The target is a longitudinal speed of sound of 5.4 km/s within 0.1 km/s. Candidates are 11 crystals that contain barium, calculated successively with SevenNet-l3i5 in SevenNet.

Earlier calculations give the volume per atom of each candidate:

```
candidate      structure  volume per atom (Å³)
Ba2SrNb3O9         P-3m1                  14.1
Ba2ScTaO6         P4/mmm                  14.5
Ba2TiNbO6          Fm-3m                  13.7
BaSrHfTiO6          Pmmm                  13.6
BaS2                C2/c                  30.4
BaZn4Si3          P4/mmm                  19.5
BaHF        half-Heusler                  20.2
Ba2TiCrO6         P4/mmm                  13.1
Ba2SnPbO6         P4/mmm                  15.6
BaZrAl2O6         P4/mmm                  10.8
Ba2ScTiO6          Fm-3m                  14.0
```

Earlier results for crystals that contain barium show that a larger volume per atom mostly goes with a lower longitudinal speed of sound, which guides the choice.

For Ba2TiNbO6, the first candidate, the longitudinal speed of sound is 6.5 km/s. Too high. A larger volume per atom is needed, so BaZn4Si3 (volume per atom 19.5 Å³) is calculated, giving 4.1 km/s. Linear estimation suggests a volume per atom of about 16.4 Å³. Among those left, Ba2SnPbO6 (15.6 Å³) is closest, with a result of 5.3 km/s. This crystal meets the target of 5.4 km/s, ending the search after three runs.